The question addressed here is which of 10 crystals with the rock-salt structure has a lattice parameter a of 5.5386 Å, within 0.0400 Å. The lattice parameter a is calculated for one candidate at a time with SevenNet-0 in SevenNet 0.13.0.

The table below gives the mean atomic mass, known in advance, for every candidate.

```
candidate  mean atomic mass (u)
SnAs                       96.8
BaSe                      108.2
InP                        72.9
BaTe                      132.5
BaO                        76.7
GeSe                       75.8
BaS                        84.7
LaN                        76.5
PbTe                      167.4
InBi                      161.9
```

Prior results for crystals with the rock-salt structure suggest that the lattice parameter a is mostly larger where the mean atomic mass is higher, and the search makes use of this relation.

The first calculation concerns BaSe and yields a lattice parameter a of 6.6542 Å.

Because this value is above the target, the next calculation concerns InP, whose mean atomic mass is lower, at 72.9 u. It returns 5.5317 Å.

The result matches the target of 5.5386 Å, so this crystal is the one sought, found after two runs.